The task in this entry is to find the share of Si replaced by Ge at which the transverse speed of sound of Si (diamond) comes to 3.338 km/s, with a tolerance of 0.020 km/s. I use Tersoff in LAMMPS. Calculations can be done at 0, 12.5, 62.5, 87.5 and 100 % and at no other settings.

I start at 87.5 % and obtain 3.397 km/s.

Too high. To find the direction I need a second point, and at 100 % I obtain 3.296 km/s. No available setting meets the target. The neighbouring settings 87.5 % and 100 % give results on either side of 3.338 km/s, and neither is close enough. I report 100 % as the closest, with 3.296 km/s, and estimate by linear interpolation that the target would be reached at about 95 %.